**Films that contain titanium screened for a given ionisation energy**

The question was which of 10 films that contain titanium would give an ionisation energy of 5.02 eV, with a tolerance of 0.10 eV. Candidates were calculated one after the other with PBEsol in Quantum ESPRESSO 7.5. The table below gives the band gap for each candidate, taken from calculations made earlier.

| candidate | crystal structure | film | band gap (eV) |
|---|---|---|---|
| BaTiAg2Se4(010) | I222 | 7.5 Å | 1.3 |
| ZrTiO4(001) | P2/c | 5.1 Å | 2.7 |
| TiC(110) | zinc blende | 10.0 Å | 0.2 |
| TiCu4S4(001) | I-42m | 5.2 Å | 0.7 |
| Li2TiF6(001) | P4_2/mnm | 13.4 Å | 4.7 |
| Sr2TiSnO6(100) | I4/m | 8.4 Å | 2.5 |
| Ti4SeO7(100) | – | 12 Å, Se at the surface | 1.2 |
| ZrTiS4(010) | P2_1/m | 7.3 Å | 0.9 |
| BaTiNi2Sb2(11-20) | R3m | 4.3 Å | 0.4 |
| Ti3SO5(001) | – | 14 Å, S at the surface | 1.9 |

We used a trend seen in earlier results for films that contain titanium: a larger band gap mostly went with a higher ionisation energy.

BaTiAg2Se4(010) was taken first, and its ionisation energy came out at 5.63 eV.

Because the last result was too high, TiCu4S4(001), with a smaller band gap of 0.7 eV, was calculated next and gave 4.96 eV.

This was the crystal in question, found after two runs.